Here, 11 crystals of space group Cmmm are candidates for a Fermi velocity of 4.43 ×10⁵ m/s, with a tolerance of 0.20 ×10⁵ m/s. Their Fermi velocities are calculated singly with WC, run in GPAW, until one fits. Before these calculations, the structures were relaxed with a different method, PBEsol. The table below gives the known mean atomic mass of every candidate.

```
candidate  mean atomic mass (u)
NbW3                        161
W3Mo                        162
TiW3                        150
HfTa3                       180
Cr3Ge                        57
NbMo3                        95
FeCo                         57
AgW3                        165
TiAl2W                       71
TiNbAl2                      49
TiTaAl2                      71
```

Earlier results for crystals of space group Cmmm show that those with a higher mean atomic mass mostly also have a higher Fermi velocity, and this guides the choice among the candidates. Beginning with TiW3, the Fermi velocity is found to be 4.73 ×10⁵ m/s. The result exceeds the target, and the search turns to a lower mean atomic mass. The choice is NbMo3, at 95 u, which yields 7.16 ×10⁵ m/s. Contrary to expectation, NbMo3 lies further from the target. The mean atomic mass alone does not decide the outcome, and the search goes on. With the value above the target, TiNbAl2 is chosen for its lower mean atomic mass of 49 u. Its result is 4.24 ×10⁵ m/s. This crystal is therefore the one sought, and the search ends here.